## Biaxial strain in the (001) plane required for a target minimum direct gap in GeO2 (Cc)

The biaxial strain in the (001) plane at which GeO2 (Cc) has a minimum direct gap of 5.96 eV (tolerance 0.01 eV) is determined from a series of mBJ calculations with VASP. Structures: relaxed with PBE prior to the calculations reported here. Calculations are available only at -1.5, -0.75, 0, +0.75 and +1.5 %.

An initial calculation at 0 % gives 5.98 eV. Too high, and with a single point the direction is undetermined. A second run at -1.5 % yields 6.04 eV.

By a linear estimate from the two latest runs, the target lies at about +0.50 %. The run is made at +0.75 %, the nearest possible setting, and gives 5.96 eV. This is within the tolerance of the target, and the search ends.